## A target elastic constant C44 among crystals with the antifluorite structure

Calculations with PBEsol, run in VASP, are used here to find which of 12 crystals with the antifluorite structure has an elastic constant C44 of 74.2 GPa, within a tolerance of 3.0 GPa, testing one candidate at a time.

Here is the mean nearest-neighbour distance for each candidate, as found in earlier calculations.

```
candidate	mean nearest-neighbour distance (Å)
Be2Ge	2.309
Rb2Se	3.445
In2Si	2.882
In2Ni	2.654
Ag2Sn	2.775
Cd2Pt	2.746
In2Pd	2.753
Ga2Pt	2.564
Ag2S	2.636
In2Cu	2.712
Be2B	1.973
In2Pb	3.139
```

In earlier results for crystals with the antifluorite structure, the mean nearest-neighbour distance and the elastic constant C44 have mostly moved in opposite directions, so that a larger mean nearest-neighbour distance meant a lower elastic constant C44. The search follows this trend. Starting with Ga2Pt, we find an elastic constant C44 of 29.1 GPa. Since the value falls short, the search moves to Be2B, whose mean nearest-neighbour distance of 1.973 Å is smaller. It gives 132.8 GPa. A linear estimate from the two latest results suggests a mean nearest-neighbour distance of roughly 2.307 Å. Among those not yet tried, Be2Ge is nearest, with 2.309 Å. Its result is 73.5 GPa. This result is within the tolerance, and so this crystal is the answer to the search.